Target: a density of 6.92 g/cm³ for Li2In3Sn2Pb (Pmmm), give or take 0.01 g/cm³. The setting to find is the biaxial strain in the (001) plane. Calculations are done with PET-MAD-S 1.6 in UPET. The available settings are -0.75, 0, +0.75 and +1.5 %. There are no runs at any other setting.

At 0 %, the result is 6.87 g/cm³. We know that stretching a crystal usually lowers its density. With the current value too low, that points to -0.75 %, and the run there gives 6.92 g/cm³. This lies within the tolerance of the target, and the search is done.